# Screening films that contain indium for a chosen surface energy

The question is which of 9 films that contain indium has a surface energy of 0.7 J/m² within 0.1 J/m². To answer it, we calculate the surface energy with PET-OMAD-S in UPET, taking the candidates one by one.

Each candidate's mean nearest-neighbour distance is already available from earlier calculations, and the table below sets these values out.

| candidate | crystal structure | film | mean nearest-neighbour distance (Å) |
|---|---|---|---|
| In2AuSb2(001) | P2/c | 5.7 Å | 2.729 |
| AlIn4As5(11-20) | R3m | 4.3 Å | 2.545 |
| ScAl3In2N6(10-10) | P31m | 14.8 Å | 1.927 |
| InTlS2(11-20) | P6_3/mmc | 7.7 Å | 2.656 |
| AlInP2(11-20) | R3m | 9.9 Å | 2.410 |
| Ga2InN3(100) | Cmc2_1 | 5.0 Å | 1.904 |
| In2Au(110) | antifluorite | 6.9 Å | 2.816 |
| YSc2InN4(100) | I-4m2 | 9.3 Å | 2.211 |
| AlIn2P3(010) | Cc | 6.1 Å | 2.400 |

Within films that contain indium, earlier results show that a lower surface energy is mostly found together with a larger mean nearest-neighbour distance, and we let this guide the choice.

The search opens with In2AuSb2(001), whose calculated surface energy is 0.4 J/m². Since the value is too low, the search turns to a smaller mean nearest-neighbour distance, choosing AlIn4As5(11-20) (2.545 Å). It gives 0.5 J/m². If we draw a straight line through the last two results, the target falls at a mean nearest-neighbour distance of roughly 2.177 Å. The closest remaining candidate is YSc2InN4(100), at 2.211 Å, which yields 1.0 J/m². A linear estimate from the last two results places the target near a mean nearest-neighbour distance of 2.411 Å. Among those left, AlInP2(11-20) comes closest with 2.410 Å, and the calculation gives 0.8 J/m². That falls within the tolerance, so the search ends here with this crystal after four runs.